The aim here is to find, among 8 crystals of space group P6_222, one with a refractive index of 1.922 to within 0.020. Each candidate is calculated in turn using PBEsol in VASP. The table below summarizes what earlier calculations give for the minimum direct gap of each candidate.

\begin{tabular}{lr}
\hline
candidate & minimum direct gap (eV) \\
\hline
SiO2 & 5.7 \\
CO2 & 6.3 \\
TiO2 & 3.5 \\
CdF2 & 3.7 \\
ZnF2 & 4.1 \\
BeF2 & 8.2 \\
MgF2 & 6.6 \\
SnO2 & 2.0 \\
\hline
\end{tabular}

Earlier work on crystals of space group P6_222 suggests a helpful rule for them: where the minimum direct gap is larger, the refractive index is mostly lower. This guides the choice. Our first calculation, for SiO2, yields 1.540. The last result is too low, which points to a crystal with a smaller minimum direct gap. For TiO2, with 3.5 eV, we get 1.914. That makes it the crystal the search was after, and it ends after two runs.